**Crystals that contain oxygen: picking a crystal by its Fermi velocity**

The search covers 13 crystals that contain oxygen. The goal is a Fermi velocity of 2.914 ×10⁵ m/s within 0.300 ×10⁵ m/s, calculated for each candidate in turn with PBE in Elk. The crystal structures were relaxed with PBEsol before these calculations. Here is the known mean atomic mass of each candidate.

```
candidate,structure,mean atomic mass (u)
NaLiO2,P4/mmm,15
GaCuTeO,P3m1,69
NaPbO2,P4/mmm,66
Ge2O,CdI2 type,54
CuO,zinc blende,40
ZnCuO2,R3m,40
VO2,fluorite,28
Ag2O,CdI2 type,77
YO,zinc blende,52
CuO,rock salt,40
Sn2O,CdI2 type,84
ZnCuO2,P3m1,40
NiO,zinc blende,37
```

Among crystals that contain oxygen, those with a higher mean atomic mass mostly have a higher Fermi velocity in earlier results, and this guides our choice.

1. First you compute Ge2O and get 9.753 ×10⁵ m/s.
2. The result lies above the target. You move to a lower mean atomic mass and pick NaLiO2 (15 u), which yields 1.182 ×10⁵ m/s.
3. Joining the last two results by a straight line, you expect the target at a mean atomic mass of about 23 u. You pick VO2, at 28 u, and get 1.463 ×10⁵ m/s.
4. The result lies below the target. You move to a higher mean atomic mass and pick NiO (37 u), which yields 2.481 ×10⁵ m/s.
5. Too low, so you choose CuO (zinc blende), whose mean atomic mass is higher at 40 u. The calculation gives 2.813 ×10⁵ m/s.

The value is close enough to 2.914 ×10⁵ m/s, so this crystal is the answer.